# Search over pressure for the longitudinal speed of sound of InAg3 (Cu3Au type)

Calculations with PBEsol in VASP determine the pressure at which the longitudinal speed of sound of InAg3 (Cu3Au type) comes to 3.90 km/s, within 0.03 km/s. The available settings are limited to 0, 2.5, 5 and 7.5 GPa.

A first calculation at 0 GPa yields 3.69 km/s. With the extreme setting, the first result was too low. The search therefore continued on the one remaining side with 2.5 GPa, which gave 3.89 km/s. The value is close enough to the target, so no further run is needed. The search took two runs.